At what biaxial strain in the (001) plane does the mean nearest-neighbour distance of SrSnO3 (Imma) reach 2.165 Å, within 0.001 Å? We answer this with calculations using rigid-ion Morse in LAMMPS. Only the following settings are available for runs: -1.5, -0.75, 0, +0.75 and +1.5 %.

The run at 0 % comes first and gives 2.159 Å. At this stage the value is too low. Physics helps with the next step: stretching a crystal usually moves its atoms apart. We therefore choose +1.5 %, which gives 2.170 Å.

If the value changes linearly, the target lies at about +0.82 %. So we take +0.75 %, the nearest setting, and find 2.165 Å. That is within the tolerance, and the search is complete.